Using CP2K 2026.2 with LDA, we go through 12 crystals that contain gallium, one at a time, to find an effective hole mass of 0.263 mₑ within 0.050 mₑ. Structural relaxation was done in a separate step with r2SCAN+D3(BJ), ahead of these calculations.

Here is the band gap of each candidate, as found in earlier calculations.

<table>
<tr><th>candidate</th><th>band gap (eV)</th></tr>
<tr><td>GaSe (P6_3mc)</td><td>0.7</td></tr>
<tr><td>GaSe (P6_3/mmc)</td><td>0.7</td></tr>
<tr><td>AlGa2BN4 (Pmm2)</td><td>2.2</td></tr>
<tr><td>Ga2Ge4O11 (P-1)</td><td>1.8</td></tr>
<tr><td>Ga5InSe6 (Cm)</td><td>0.5</td></tr>
<tr><td>Ga3In3Te4Se2 (Cm)</td><td>0.5</td></tr>
<tr><td>GaB4As2N3 (Cm)</td><td>0.6</td></tr>
<tr><td>GaIn3Se2S2 (P3m1)</td><td>0.5</td></tr>
<tr><td>Ga3InSe4 (P3m1)</td><td>0.4</td></tr>
<tr><td>Ga3InS4 (P3m1)</td><td>1.1</td></tr>
<tr><td>GaIn3Te2S2 (P3m1)</td><td>0.3</td></tr>
<tr><td>GaInS2 (P6_3mc)</td><td>0.8</td></tr>
</table>

We let earlier results for crystals that contain gallium guide the choice. In those, the ones with a larger band gap mostly have a larger effective hole mass.

We start with Ga2Ge4O11, whose effective hole mass comes out as 3.718 mₑ. That is too high, so the next candidate should have a smaller band gap: GaIn3Te2S2, with 0.3 eV. It gives 0.250 mₑ. This is close enough, so the search ends with this crystal after two runs.